The task is to find the biaxial strain in the (001) plane at which CuCl2 (C2/m) has a mean nearest-neighbour distance of 2.277 Å, to within 0.001 Å. The mean nearest-neighbour distance is calculated with PET-OMat-S+D3(BJ) in UPET. Runs are possible at -3, -2, -1 and 0 % and at no other setting.

At 0 %, the first calculation gives 2.282 Å. The value so far is too high. Since stretching a crystal usually moves its atoms apart, the next setting to try is -2 %, which gives 2.273 Å. A straight line through the last two runs reaches the target at about -1.1 %. The nearest available setting is -1 %, which gives 2.277 Å. Since this value lies within the tolerance, no further run is needed.